# Finding the share of Ni replaced by Pd at which ScNiSb (half-Heusler) reaches a target mean nearest-neighbour distance

Calculations with PBEsol in Quantum ESPRESSO are used to find the share of Ni replaced by Pd at which the mean nearest-neighbour distance of ScNiSb (half-Heusler) equals 2.6412 Å to within 0.0060 Å. Only the settings 0, 25, 50, 75 and 100 % were available for the runs.

Starting at 0 %, the calculation gives 2.6117 Å.

Because the opening run already used the outermost setting and came out too low, the search could move in one direction only. The next run used 25 %, with the result 2.6303 Å.

From a straight line through the last two points, about 40 % should reach the target. Running at the nearest setting, 50 %, gives 2.6453 Å.

The tolerance is satisfied at this point, which concludes the search.

The complete set of runs, arranged in the order in which they were made, is given in the table that follows.

| share replaced (%) | mean nearest-neighbour distance (Å) |
|---|---|
| 0 | 2.6117 |
| 25 | 2.6303 |
| 50 | 2.6453 |